Share of Ta replaced by Nb as a control on the lattice parameter b of Ta2O5 (Pbam)

For Ta2O5 (Pbam), we search for the share of Ta replaced by Nb that yields a lattice parameter b of 12.1058 Å within 0.0040 Å, running PBE calculations in VASP 6.6.1. Only the settings 0, 25, 50, 75 and 100 % enter the calculations, so the answer must come from among them.

We begin at 50 % and obtain 12.0556 Å.

The first value is too low, but the way up is not yet clear. A run at 100 % gives 12.1082 Å. This meets the target of 12.1058 Å within the tolerance, so no further runs are needed.